**The strain along [001] under uniaxial stress that gives Cs2LaYZn2Te6 (C2/m) a chosen density**

At which strain along [001] under uniaxial stress does the density of Cs2LaYZn2Te6 (C2/m) reach 4.897 g/cm³? A deviation of 0.005 g/cm³ is allowed. The runs use PBE in the unnamed code. The settings at which a calculation may be performed are restricted to -1, 0, +1 and +2 %.

Start at 0 %. The result is 4.927 g/cm³. So far the result was too high. It is known that stretching a crystal usually lowers its density. That pointed to +1 % as the next setting. The run gave 4.896 g/cm³. The value is close enough to the target. No further runs are needed.